Finding the strain along [100] under uniaxial stress that gives ScNbH2 (Pmmm) its wanted mean nearest-neighbour distance

At which strain along [100] under uniaxial stress does the mean nearest-neighbour distance of ScNbH2 (Pmmm) reach 1.9575 Å, within 0.0004 Å? Calculations with PBE in VASP 6.6.1 answer this. The available runs use 0, +0.8, +1.6 and +2.4 %, and nothing lies in between.

We start at 0 % and obtain 1.9491 Å.

So far the value is too low. We know that stretching a crystal usually moves its atoms apart. This points to +1.6 % as the next setting, and it yields 1.9548 Å.

A linear estimate gives about +2.36 %. Since +2.4 % is the nearest available setting, we run it and get 1.9578 Å.

This meets the target of 1.9575 Å within the tolerance, after three runs in total.